It is to be determined at which biaxial strain in the (10-10) plane the minimum direct gap of BN (wurtzite) is 7.56 eV, with a tolerance of 0.03 eV. PBE calculations in GPAW are used for this. Runs are possible at -3.6, -2.4, -1.2 and 0 % and at no other settings.

A first run was made at 0 %, giving 8.25 eV. Since the first run, at an extreme setting, gave a value that was too high, the settings on one side only are left. The next run is made with -2.4 %, giving 7.89 eV.

The linear estimate based on the last two runs is about -4.6 %. Since -3.6 % is the nearest available setting, it was chosen, giving 7.57 eV. As the target is reached within the tolerance, the search is stopped. Three runs were made in all.